## Finding the biaxial strain in the (001) plane that gives ZrO2 (Pca2_1) a chosen minimum direct gap

The question here is at which biaxial strain in the (001) plane the minimum direct gap of ZrO2 (Pca2_1) reaches 3.921 eV, to within 0.010 eV. We answer it with LDA (VWN) calculations in FLEUR MaX-R8.1. The structures themselves come from an earlier relaxation with PBEsol, not from the method used for the properties. The calculations can only be run at the following settings: -3, -2, -1 and 0 %.

A first run at −2 % returns 3.795 eV.

That is lower than we want. One run alone does not show which way the setting should change, so a second run follows at 0 %, giving 3.923 eV. This result meets the target within the tolerance, so we stopped the search at this point.